Here I looked for the biaxial strain in the (110) plane that gives Ca2Ni2O5 (P4/mmm) a density of states near the Fermi level of 0.607 states/eV per atom, allowing a deviation of 0.004 states/eV per atom. All runs used SG4 in VASP. One thing to be aware of is that the setting cannot be varied freely. Runs are possible at 0, +1.2, +2.4 and +3.6 % and at no other values.

I started at 0 %, which gives 0.664 states/eV per atom. Starting at an extreme setting has a useful consequence here: the value was too high, so every remaining candidate lies on the same side. The next run used +2.4 % and returned 0.606 states/eV per atom. This result is within the tolerance, which ends the search.